Target: a density of states near the Fermi level of 0.505 states/eV per atom for AlRh (CsCl type), within 0.008 states/eV per atom, set by thickness of a film with (110) faces. Runs use PBE in CP2K. Runs can be performed at 6.4, 8.5, 10.6 and 12.7 Å and at no other setting.

A first run at 12.7 Å yields 0.330 states/eV per atom.

Since the first run, at an extreme setting, came out too low, only the settings on one side remain. Setting 10.6 Å follows and gives 0.371 states/eV per atom.

The change went the right way but not far enough. At 8.5 Å, further on, the result is 0.430 states/eV per atom.

The last step fell short in the right direction, so 6.4 Å, further on, comes next: 0.500 states/eV per atom.

The target 0.505 states/eV per atom is met within the tolerance, which ends the search after four runs.